Among 12 crystals that contain selenium, the workflow seeks one with a volume per atom within 0.70 Å³ of 22.59 Å³, calculating the volume per atom with PBEsol in VASP for one candidate at a time. The mean atomic mass of each candidate is already known:

```
candidate    structure  mean atomic mass (u)
CuAsSe2          P-4m2                 74.10
MgZn3Se2S2        P3m1                 55.31
Se3S             Im-3m                 67.24
Li3TaTe2Se2       Cmm2                 76.86
BaTeSe              Cc                114.63
Zn5Te3Se2          R3m                 86.76
MnGaSe2I          P2/m                 81.90
Ba2TeSe         P4/mmm                120.31
K2Sn2Se5          C2/c                 78.94
MnCr2Se4          C2/m                 67.83
Te3Se            Im-3m                115.44
Ag4TeSe2S3        C2/m                 81.32
```

The choice is guided by earlier results for crystals that contain selenium: a higher mean atomic mass there mostly comes with a larger volume per atom.

The first candidate is Zn5Te3Se2, with a volume per atom of 25.70 Å³.

Next, with a lower mean atomic mass: Li3TaTe2Se2 (76.86 u), giving 32.08 Å³.

Li3TaTe2Se2 runs against the heuristic: its result lies further from the target. Other factors than mean atomic mass matter, so the search continues. To lower the result, Se3S is tried, with a lower mean atomic mass of 67.24 u. It gives 20.38 Å³.

The linear estimate from the last two results is a mean atomic mass of about 69.06 u. The closest candidate left is MnCr2Se4, at 67.83 u, which gives 18.59 Å³.

Against the rule of thumb, MnCr2Se4 moved the result away from the target. Mean atomic mass alone does not decide, and the search goes on. To raise the result, CuAsSe2 is tried, with a higher mean atomic mass of 74.10 u. It gives 22.32 Å³.

This crystal is the match, found after five runs.